For BP (P-6m2), which biaxial strain in the (0001) plane gives a maximum zone-centre phonon frequency without LO shift of 1045.22 cm⁻¹, within 7.00 cm⁻¹? Each run is a rev-vdW-DF2 calculation in Quantum ESPRESSO 7.5. The calculations can be done at -2, -1, 0, +1 and +2 % and at no other setting.

A first calculation at 0 % yields 969.23 cm⁻¹. The result is below the target. To find the direction, a second run is made at +1 %. Result: 933.95 cm⁻¹. Draw a straight line through the last two results. It meets the target at roughly -2.2 %. Next run: -2 %, giving 1042.87 cm⁻¹. The result is close enough to the target 1045.22 cm⁻¹. No further run is needed.